# A search among crystals of two elements for a given longitudinal speed of sound

The question here is which of 13 crystals of two elements has a longitudinal speed of sound of 4.56 km/s, within 0.20 km/s. The longitudinal speed of sound is calculated one candidate at a time with vdW-DF-cx in SIESTA 5.4.2.

The table below gives the volume per atom of the candidates, as obtained in earlier calculations.

```
candidate     structure  volume per atom (Å³)
GeS2              I-42d                 22.62
CuIr            WC type                 13.18
HfIr3        Cu3Au type                 15.24
PbS           rock salt                 26.50
MgSe           wurtzite                 27.05
TiO2             rutile                 10.45
FeRh          CsCl type                 13.22
Si3Sn             P-4m2                 23.91
AlN            wurtzite                 10.61
SeS                  C2                 22.54
ZrN           rock salt                 11.95
Rh2Sb      antifluorite                 18.31
InSe          NiAs type                 25.80
```

For crystals of two elements, previous results indicate that the longitudinal speed of sound is mostly lower where the volume per atom is larger. This trend is used to choose candidates. Starting with FeRh, we obtain a longitudinal speed of sound of 5.57 km/s. This is too high, so a crystal with a larger volume per atom is next: HfIr3, whose volume per atom is 15.24 Å³. It gives 5.05 km/s. From a linear estimate through the last two results, the target lies near a volume per atom of 17.14 Å³. The closest remaining candidate is Rh2Sb, at 18.31 Å³, which gives 4.76 km/s. This crystal therefore meets the requirement, which completes the search.